We search 13 crystals of space group R3m for a lattice parameter a of 3.953 Å, allowing 0.030 Å. The candidates are calculated one after another with RPBE+D3, using VASP. Below, each candidate is listed with its mean atomic mass, which is known beforehand.

```
candidate  mean atomic mass (u)
GaAlP2                     39.7
Al2TeSe                    65.1
GaAlAs2                    61.6
In2O3                      55.5
InBSb2                     92.3
GaInSb2                   107.0
In2TeSe                   109.1
AlInSbP                    73.6
GaAlSb2                    85.1
InAuSb2                   138.8
BiSbTe2Se                 133.0
BiSbTeSe2                 123.3
Ga2TeSe                    86.5
```

Among crystals of space group R3m, a higher mean atomic mass mostly goes with a larger lattice parameter a, according to earlier results. We use this to choose the next candidate.

First, AlInSbP is calculated. The result is 4.243 Å. The value exceeds the target, which points to a crystal with a lower mean atomic mass. GaAlP2 has 39.7 u, and its calculation gives 3.876 Å. The linear estimate from the last two results is a mean atomic mass of about 46.8 u. Of the crystals left, In2O3, at 55.5 u, is nearest, and it gives 3.559 Å. For In2O3, the value went the wrong way, contrary to the rule of thumb. The mean atomic mass clearly does not decide everything, and we go on. To bring the value up, we pick a crystal whose mean atomic mass is higher: Al2TeSe, at 65.1 u. The result is 3.955 Å. This crystal meets the target of 3.953 Å within the tolerance, so it is the one we wanted.